Which of 12 crystals of two elements has a density of 4.53 g/cm³, within 0.20 g/cm³? To answer this, we calculate the density of one candidate after another with LDA in VASP 6.6.1. The mean atomic mass of each candidate is already known and is listed below.

```
candidate  structure  mean atomic mass (u)
MgH2          rutile                  8.77
Al5Ni2        I4/mmm                 36.04
MoS2            R-3m                 53.36
V3Au           Pm-3n                 87.45
AlMo2       fluorite                 72.96
ZnTe        wurtzite                 96.49
SiC             P2_1                 20.05
MgTe        wurtzite                 75.95
CaSi6           Cmcm                 29.80
CaHg       CsCl type                120.33
AsSe           P-3m1                 76.95
P3N5            Imm2                 20.37
```

Since earlier results for crystals of two elements show that a higher mean atomic mass mostly accompanies a higher density, we let the mean atomic mass guide the choice.

The first calculation, for V3Au, yields a density of 10.71 g/cm³. Too high a value calls for a lower mean atomic mass. The next candidate is MgH2, at 8.77 u, and it yields 1.50 g/cm³. A linear estimate from the last two results places the target near a mean atomic mass of 34.65 u. The closest remaining candidate is Al5Ni2, with 36.04 u. It yields 4.46 g/cm³. This meets the requirement, and the search is complete after three runs.